Step by step: screening crystals that contain aluminium for their elastic constant C33

We want to find, among 15 crystals that contain aluminium, a crystal with an elastic constant C33 of 167 GPa, allowing 9 GPa either way. The elastic constant C33 is calculated for one candidate after another with MACE-MPA-0 in MACE.

From earlier calculations, we already know the volume per atom of each candidate. They are listed here.

```
candidate,structure,volume per atom (Å³)
LaMg2Al3,P6/mmm,21.6
AlInAs2,R3m,26.3
Al2Ga3InP6,P3m1,21.8
Ti2AlGaO6,R3,10.1
AlInO3,P6_3/mmc,11.2
VAlNi2O6,R3,9.7
Zr3Al3Cu2Pd,P-62m,17.2
Ce2AlRuO6,P4/mmm,11.6
TaAl3Ru2,P4mm,14.6
Al5BSb6,P3m1,28.0
AlFe2BiO6,R3,11.5
Al5Ni4Cu,P-6m2,12.6
Al2GaBN4,P3m1,9.7
NbAl5Rh4,P4/mmm,14.1
AlFe6Ge2,P-62m,12.5
```

A useful pattern from earlier results: among crystals that contain aluminium, a larger volume per atom mostly comes with a lower elastic constant C33. We will use this as a guide.

Our first calculation is for Al2GaBN4, with a result of 450 GPa.

Too high. The next candidate should have a larger volume per atom, so we take Al5BSb6, at 28.0 Å³, and get 108 GPa.

From a linear estimate through the last two points, the target lay near a volume per atom of 24.8 Å³. The nearest candidate left was AlInAs2, with 26.3 Å³. Its result was 117 GPa.

A linear estimate from the last two results suggests a volume per atom of about 16.9 Å³. Among the crystals still left, Zr3Al3Cu2Pd is nearest, at 17.2 Å³. Its result is 164 GPa.

We are now close enough to the target of 167 GPa, and this crystal is the one we wanted.